The goal is a volume per atom of 9.783 Å³, within 0.010 Å³, for MgZnO2 (Pm). The setting to adjust is the biaxial strain in the (001) plane, and each run uses PET-OMat-S in UPET 0.3.1. Keep in mind that calculations are possible at -1, -0.5, 0, +0.5 and +1 % only.

The search begins at +1 %, which gives 10.075 Å³. So far the result is too high, and it is known that stretching a crystal usually gives it more volume. The search therefore continues with +0.5 % and obtains 10.002 Å³. A straight line through the last two runs reaches the target at about −1.00 %. The nearest available setting is −1 %, which gives 9.786 Å³. Since this is within the tolerance, no further runs are needed. In total the search took three runs.

For reference, here are the runs just described, listed in the order in which they were done.

| strain (%) | volume per atom (Å³) |
|---|---|
| 1 | 10.075 |
| 0.5 | 10.002 |
| −1 | 9.786 |